The target is a band gap of 0.837 eV, with a tolerance of 0.100 eV, and the candidates are 13 crystals that contain gallium. Their band gap is calculated individually with RPBE in GPAW.

The following table lists the candidates together with their formation energy, taken from earlier calculations.

| candidate | structure | formation energy (eV/atom) |
|---|---|---|
| GaAlN2 | Pmn2_1 | -0.718 |
| Ga2Fe | P4/mmm | -0.091 |
| LuAlGaN3 | Imm2 | -0.657 |
| GaAlN2 | P3m1 | -0.713 |
| Al5GaP6 | Pmm2 | -0.594 |
| GaP | R-3m | -0.283 |
| GaP | rock salt | 0.003 |
| GaInN2 | R-3m | 0.363 |
| Ga2BSbP2 | P3m1 | 0.115 |
| Ga2InSbP2 | P3m1 | -0.251 |
| AlGa2BP4 | Pm | -0.298 |
| ScAlGaBP4 | P1 | -0.396 |
| AlGaIn2O6 | P-6m2 | -1.781 |

For crystals that contain gallium, previous calculations indicate that the band gap is mostly smaller where the formation energy is higher. The candidates are selected on this basis. GaInN2 is calculated first and gives 0.381 eV. Too low a result calls for a lower formation energy. The candidate Ga2BSbP2, at 0.115 eV/atom, gives 0.000 eV. The result for Ga2BSbP2 moved away from the target, contrary to the rule of thumb, so the formation energy alone does not determine the outcome. The search continues. Since the value is too low, the search moves to a lower formation energy and takes AlGa2BP4 (-0.298 eV/atom), which yields 0.800 eV. The crystal thus meets the target of 0.837 eV, and no further candidate is examined.